Determining the strain along [100] under uniaxial stress needed for a given volume per atom of BaSrTa2O6 (P4/mmm)

In this example we ask at which strain along [100] under uniaxial stress the volume per atom of BaSrTa2O6 (P4/mmm) reaches 13.42 Å³, within 0.01 Å³. We answer the question with calculations using PBEsol in VASP 6.6.1. The calculations can be carried out only at the following settings: -1.6, -0.8, 0, +0.8 and +1.6 %.

A first calculation is made at 0 %. The result is 13.31 Å³. The current value is too low. From physics we expect the following: stretching a crystal usually gives it more volume. Following this, we continue with +1.6 % and obtain 13.42 Å³. With this result the target is met within the tolerance. In total the search required two runs.